Search for the pressure that yields a target minimum direct gap in Sc2AlInN4 (Pmmm)

This search addresses the pressure at which Sc2AlInN4 (Pmmm) attains a minimum direct gap of 0.76 eV (tolerance 0.01 eV), using FLEUR MaX-R8.1 at the LDA level. All calculations were carried out on structures previously relaxed with PBEsol. Runs could be performed at 0, 5, 10, 15 and 20 GPa only.

The first run, at 15 GPa, gives 0.67 eV. This falls short of the target, and with only one run available the direction of change is unknown. A run at 10 GPa gives 0.70 eV. A straight line through the last two runs reaches the target at about 0.0 GPa. The nearest available setting, 0 GPa, gives 0.75 eV. This result is within the tolerance, so the search was concluded.